### Which pressure gives TaNb2N3 (Immm) the wanted density

I looked for the pressure that brings the density of TaNb2N3 (Immm) to 10.610 g/cm³, within 0.010 g/cm³, using r2SCAN in VASP 6.6.1 and trying one setting after another. I should add that I can only run the calculations at 0, 1.5, 3 and 6 GPa and at nothing in between.

My starting point was 0 GPa, and the result there was 10.516 g/cm³. Since the value was too low and pressure raises the density, the sensible next step was 3 GPa. It gave 10.616 g/cm³. Since this lies within the tolerance, the search was complete after two runs.